## Selecting from crystals that contain zinc by bulk modulus

Out of 10 crystals that contain zinc, one with a bulk modulus of 131.28 GPa is sought, within 4.00 GPa. Each candidate is calculated in turn with PBE in the unnamed code. Previous calculations provide the mean nearest-neighbour distance for all candidates:

\begin{tabular}{lrr}
\hline
candidate & structure & mean nearest-neighbour distance (Å) \\
\hline
ZnHg2S3 & Imm2 & 2.438 \\
Mg5Zn3 & Amm2 & 2.934 \\
ZnNiSn8 & C222 & 2.758 \\
ZnCdO2 & R3m & 2.043 \\
Zn3Mo & Cu3Au type & 2.731 \\
ZnWO3 & C2/m & 1.953 \\
Mg3ZnSe4 & P-43m & 2.537 \\
MgZnO2 & P-6m2 & 2.025 \\
K4ZnBiAs & R3m & 3.051 \\
Mg2Zn3Te3Se2 & R3m & 2.628 \\
\hline
\end{tabular}

For crystals that contain zinc, earlier results show that the bulk modulus is mostly lower where the mean nearest-neighbour distance is larger. This helps in choosing which candidate to try. First comes Mg5Zn3, with a bulk modulus of 44.72 GPa. Since the value is too low, ZnHg2S3 is chosen next for its smaller mean nearest-neighbour distance, 2.438 Å. It gives 55.82 GPa. Too low. The search moves to a smaller mean nearest-neighbour distance and takes ZnWO3 (1.953 Å). Its result is 156.17 GPa. By a linear estimate from the last two results, the target lies near a mean nearest-neighbour distance of 2.073 Å. The closest candidate left is ZnCdO2 (2.043 Å). It gives 104.05 GPa. Joining the last two results by a straight line suggests a mean nearest-neighbour distance of about 1.996 Å. MgZnO2, at 2.025 Å, is the nearest remaining candidate and gives 130.93 GPa. That settles it: this is the crystal that was looked for.